### Finding the pressure that gives Ta2C (CdI2 type) a chosen shear modulus

The pressure is varied until the shear modulus of Ta2C (CdI2 type), calculated with PET-OMAD-S in UPET 0.3.1, lies within 0.60 GPa of 113.64 GPa. The choice is limited to 0, 3, 6 and 9 GPa, since runs are possible only there.

A first run at 0 GPa yields 109.95 GPa. Too low at the end of the range: the first run leaves only one side to search. Running 3 GPa next gives 113.95 GPa.

That is close enough to 113.64 GPa. The search needed two runs in all. Interpolation between the runs puts exactly 113.64 GPa at about 2.77 GPa.